## Which of the crystals that contain nitrogen has the effective electron mass we need

I went looking among 10 crystals that contain nitrogen for one with an effective electron mass of 0.276 mₑ (tolerance 0.020 mₑ), running VASP with PBE on one candidate after another. Earlier calculations give the minimum direct gap for each candidate, as follows:

| candidate | structure | minimum direct gap (eV) |
|---|---|---|
| ScN | P6_3/mmc | 1.162 |
| Ga2InN3 | Imm2 | 0.566 |
| Al4GaBN6 | P3m1 | 3.422 |
| La3Si2N3O4 | Immm | 1.486 |
| Ga3InN4 | Pc | 0.948 |
| Y5GaN6 | Cm | 1.008 |
| YAlBN3 | P2_1 | 1.734 |
| Sr6GaN5 | P6_3/mcm | 0.308 |
| Mg2SiGeN4 | Pc | 3.480 |
| ScAl2Ga4InN8 | I-4m2 | 1.687 |

Earlier results for crystals that contain nitrogen show that those with a larger minimum direct gap mostly have a larger effective electron mass, so I used that to guide my choice. For Ga3InN4, my first calculation, I got 0.107 mₑ. As the last result was too low, the search moved to a larger minimum direct gap and took YAlBN3 (1.734 eV), giving 0.721 mₑ. Joining the last two results with a straight line, I expected the target at a minimum direct gap of roughly 1.164 eV. So I took ScN (1.162 eV) and got 0.371 mₑ. The last two points, on a straight line, suggest a minimum direct gap of about 1.007 eV. Among those left, Y5GaN6 is nearest with 1.008 eV. It came out at 0.286 mₑ. So this is the crystal I was looking for, and I stopped after four runs.